We want the biaxial strain in the (001) plane at which Ga2O3 (C2/m) has a volume per atom of 10.975 Å³, to within 0.040 Å³, and we find it with MACE-MPA-0+D3(BJ) calculations in MACE 0.3.16. Runs are possible at 0, +1.5, +3 and +4.5 %, and at no other settings.

A first calculation at 0 % yields 10.722 Å³. Physics gives a clear hint here, since stretching a crystal usually gives it more volume. As the value so far is too low, the next step is +3 %, which yields 11.196 Å³. The linear estimate from the last two runs is about +1.6 %. The nearest setting to that is +1.5 %, and the run there gives 10.953 Å³. That is within the tolerance, so the search ends here after three runs.